**Which pressure brings Au2P3 (C2/m) to the target lattice parameter c?**

Here we search for the pressure at which the lattice parameter c of Au2P3 (C2/m) equals 4.708 Å to within 0.007 Å, using PBE in VASP. The workflow supports runs at 0, 1.5, 3, 4.5 and 6 GPa and at no other settings.

The starting point is 6 GPa, with a result of 4.624 Å.

So far the result is too low. We know that pressure usually shortens the lattice parameters, and that points the search toward 4.5 GPa. The run with 4.5 GPa gave 4.654 Å.

From a straight line through the two latest points, the target should lie near 1.8 GPa. At 1.5 GPa, the nearest available setting, we get 4.720 Å.

The target lies between the results at 1.5 GPa and 4.5 GPa, so we try 3 GPa, which lies between them. It gives 4.686 Å.

Between 1.5 GPa and 3 GPa the result crosses the target of 4.708 Å, but there is no setting between them to try, and neither result is within the tolerance. The best we have is 1.5 GPa, at 4.720 Å. A linear estimate puts the crossing near 2.0 GPa.